This entry searches 13 crystals that contain nitrogen for one whose band gap is 0.790 eV to within 0.100 eV. Candidates are calculated one after another with PBEsol, using FLEUR. The crystal structures used here had been relaxed beforehand with HSE06.

For each candidate, the table gives the mean atomic mass, which is known in advance.

| candidate | structure | mean atomic mass (u) |
|---|---|---|
| Sr2NF | Fd-3m | 52 |
| GaN | zinc blende | 42 |
| ScAl3N4 | P-43m | 23 |
| BN | wurtzite | 12 |
| GaN | rock salt | 42 |
| BaNbNO2 | P4mm | 55 |
| SrZrN2 | R-3m | 52 |
| Ga3AlN4 | Amm2 | 37 |
| Zn2GaPN4 | I-4 | 36 |
| GaAl3N4 | Amm2 | 26 |
| NbCuN2 | R-3m | 46 |
| LiNbN2 | R-3m | 32 |
| LuYN2 | P-3m1 | 73 |

Among crystals that contain nitrogen, a higher mean atomic mass has generally gone together with a smaller band gap in earlier results, which helps to decide which candidate to try. The search opens with Zn2GaPN4, for which the result is 2.397 eV. To bring the result down, a crystal with a higher mean atomic mass is needed, and BaNbNO2, with a mean atomic mass of 55 u, gives 1.455 eV. Following a straight line through the last two results, the target should lie at a mean atomic mass of about 68 u. The nearest candidate still available is LuYN2, with 73 u, and it gives 0.000 eV. The search ends here without a match. Taken together, the results so far and the rule that guided the search place the mean atomic mass of the wanted crystal between 55 u and 73 u, yet none of the untried candidates falls in that range. The closest value found was that of BaNbNO2, at 1.455 eV.